The refractive index of 15 crystals that contain germanium is calculated one by one with PBEsol in Quantum ESPRESSO until one comes to 2.778 within 0.050.

Earlier calculations give the band gap of each candidate, listed below.

```
candidate	structure	band gap (eV)
HfSi4GeN8	F-43m	2.95
HfGeO3	cubic perovskite	1.45
TaIrGe	half-Heusler	0.90
K2GeF6	P-3m1	6.05
Si4GePbN8	F-43m	1.89
Si5GeN8	F-43m	3.41
GeO2	P6_322	3.29
HfGe5N8	I-4	1.44
ZnGeN2	I-42d	1.61
BeAg2GeS4	I-4	1.34
HfGe3O8	P2/m	1.56
SiGeS4	I-4	2.26
Ge2SiN4	spinel	1.65
ZrSi4GeN8	F-43m	2.87
Si3Ge2SnN8	C2	2.30
```

Within crystals that contain germanium, earlier data link a larger band gap with a lower refractive index in most cases. This guides the choice, and the rule is not applied beyond crystals that contain germanium. The first candidate is Si3Ge2SnN8, with a refractive index of 2.329. The next candidate, BeAg2GeS4, has a smaller band gap of 1.34 eV and gives 2.798. With 2.798, BeAg2GeS4 meets the target of 2.778.